# LaH3 (Fm-3m): matching a target uniaxial stress by adjusting the strain along [110] under uniaxial stress

Our aim is a uniaxial stress of -0.552 GPa for LaH3 (Fm-3m), within 0.060 GPa. The setting to vary is the strain along [110] under uniaxial stress, and each run is a revPBE calculation in SIESTA. Runs can be done at -1, -0.5, +0.5 and +1 %, but not at any setting in between or beyond.

Our starting point is -0.5 %, which gives -0.272 GPa. So far the value is too high. Since more stretching needs more tensile stress, the next setting to try is -1 %, which gives -0.516 GPa. This lies within the tolerance, and we stop here after two runs.